### Finding the biaxial strain in the (11-20) plane at which HgPd5 (P3m1) reaches a target in-plane stress

At which biaxial strain in the (11-20) plane does the in-plane stress of HgPd5 (P3m1) reach 1.33 GPa, within 0.20 GPa? Calculations with PBE in VASP answer this. Runs can only be done at -1, -0.5, +0.5 and +1 %. Nothing in between is available.

At +1 %, the first calculation yields 1.65 GPa. The value so far is too high. Since more stretching needs more tensile stress, the next run moves to +0.5 %, which gives 0.80 GPa. Settings +0.5 % and +1 % are neighbours, and their results enclose 1.33 GPa. Both miss the tolerance. The best available choice is +1 %, giving 1.65 GPa, while a straight line between the two results crosses the target at about +0.81 %.